This section determines the pressure at which CdS (zinc blende) has a volume per atom of 25.3 Å³, within 0.1 Å³, using PBE in Quantum ESPRESSO 7.5. Calculations can only be run at 0, 2, 4 and 6 GPa.

The first run, at 6 GPa, gives 23.9 Å³. Because pressure lowers the volume per atom, a value that is too low calls for a move toward 2 GPa. The run there gives 25.3 Å³. With this, the search is complete after two runs.